**Identifying, among crystals that contain strontium, a crystal with a given effective electron mass**

Among 11 crystals that contain strontium, a crystal with an effective electron mass of 0.388 mₑ, within 0.020 mₑ, was sought by calculating the effective electron mass of one candidate after another with LDA in ABINIT 10.8.3.

Earlier calculations give the band gap for each candidate, as shown below.

| candidate | structure | band gap (eV) |
|---|---|---|
| BaSrHfTiO6 | Pmm2 | 2.545 |
| BaSrZrTiO6 | Pmm2 | 2.486 |
| SrHf2PbO6 | Fm-3m | 3.184 |
| SrHfS3 | cubic perovskite | 0.374 |
| SrS | rock salt | 2.140 |
| SrCaTe2 | R-3m | 1.307 |
| SrCaS2 | R-3m | 2.028 |
| SrMo2PbO8 | I-4 | 2.713 |
| SrZr2PbO6 | Fm-3m | 3.006 |
| SrCaZr2O6 | Imm2 | 3.717 |
| SrCaO2 | R-3m | 3.195 |

Among crystals that contain strontium, a larger band gap has in earlier results mostly gone with a larger effective electron mass, which served as a guide in choosing the next candidate.

The initial candidate, BaSrHfTiO6, has a calculated effective electron mass of 0.600 mₑ. Since the value exceeds the target, the next candidate is SrCaS2, whose band gap is smaller at 2.028 eV. Its result is 0.384 mₑ. This crystal is therefore the one that was sought, and the search ended there.